This exercise finds the share of Cd replaced by Hg giving CdSe (wurtzite) a lattice parameter b of 7.560 Å, within 0.003 Å. All runs are SevenNet-0+D3(BJ) calculations in SevenNet. The choice of settings is limited to 0, 25, 50, 75 and 100 %.

A first run at 75 % returns 7.554 Å. Too low, but a single point does not tell the direction. The second run, at 100 %, gives 7.567 Å. The target of 7.560 Å falls between the results for 75 % and 100 %. These are neighbouring settings, and no setting between them is available. Neither result is close enough. The nearest is 75 %, with 7.554 Å, and a straight line between the two results reaches the target at roughly 87 %.